**Finding the biaxial strain in the (001) plane that gives Pt3W (I4/mmm) a chosen density of states near the Fermi level**

At which biaxial strain in the (001) plane does the density of states near the Fermi level of Pt3W (I4/mmm) reach 0.689 states/eV per atom, within 0.006 states/eV per atom? Calculations with PBE in VASP answer this. For this question the available settings are -2.25, -1.5, -0.75 and 0 %. No other values can be computed.

The search starts at 0 %, with a result of 0.717 states/eV per atom. The search began at the edge of the available settings, where the result came out too high. This leaves one direction open, and the run with -0.75 % gives 0.686 states/eV per atom. Since this falls within the tolerance, the search is complete after two runs.